The target was a mean nearest-neighbour distance of 2.3845 Å for GaP (zinc blende), with a tolerance of 0.0010 Å, and the setting to find was the biaxial strain in the (110) plane. All runs used MACE-MPA-0 in MACE. The set of settings open to calculation was -1, 0, +1 and +2 %, and nothing else.

The starting point was +1 %, and the run there gave 2.3905 Å. The result so far was too high, and stretching a crystal usually moves its atoms apart. That pointed to -1 % as the next setting, which gave 2.3703 Å.

The last two runs, joined by a straight line, pointed to about +0.4 %. The closest setting I could use was 0 %, and it gave 2.3848 Å. With that run inside the tolerance, the search was complete after three runs.